The aim is to find the share of Be replaced by Mg that gives BeTe (zinc blende) a volume per atom of 33.6 Å³, to within 0.6 Å³. Runs with PBEsol in the unnamed code settle the question. Runs are available only at the following settings: 0, 25, 75 and 100 %.

The first run, at 25 %, gives 24.7 Å³. The value is below the target, and a single run cannot tell the direction. A second run at 100 % gives 33.4 Å³. This is close enough to 33.6 Å³, so no further runs are needed.